Our question: at what pressure does the basal-plane product of resistivity and mean free path of La (hcp) reach 7.674 ×10⁻¹⁶ Ω m², within 0.200 ×10⁻¹⁶ Ω m²? We answer it with r2SCAN calculations in the unnamed code. We can only run the calculation at a fixed set of settings. These are 0, 2, 4 and 8 GPa.

Our starting point is 0 GPa. There the value is 11.576 ×10⁻¹⁶ Ω m². The first run sat at the edge of the available settings. Its result was too high, so every remaining candidate lies on one side. We try 4 GPa and get 9.217 ×10⁻¹⁶ Ω m².

Draw a straight line through the last two runs. It reaches the target at about 6.6 GPa. The nearest available setting is 8 GPa. It gives 7.791 ×10⁻¹⁶ Ω m². This is within the tolerance, and the search ends. In total we made three runs.